Our aim was to tune the strain along [1-100] under uniaxial stress until the uniaxial stress of Pd2Si (P-62m) came within 0.30 GPa of 1.47 GPa. All runs were done in VASP with PBEsol. The runs were limited to -2.4, -1.2, +1.2 and +2.4 %, so no other settings were available to us.

At +2.4 %, the result is 2.40 GPa.

So far the value is too high. We know that more stretching needs more tensile stress, so the next step was +1.2 %, which gave 1.28 GPa.

That is within the tolerance, so the search stops here.

Between the runs we made, exactly 1.47 GPa should be reached near +1.40 %.